The aim is the pressure at which the band gap of RbI (rock salt) comes to 3.911 eV, within 0.020 eV. The runs use PBEsol in FLEUR. The crystal structures were relaxed beforehand with r2SCAN. Only the settings 0, 1.5, 3 and 4.5 GPa can be computed.

The first run, at 0 GPa, gives 3.708 eV. The opening run, at an extreme setting, gave too low a value. That leaves settings on a single side. Next is 1.5 GPa, with a result of 3.914 eV. The value falls within the tolerance, and no further runs are needed. Exactly 3.911 eV would follow at about 1.48 GPa, by interpolation between the runs.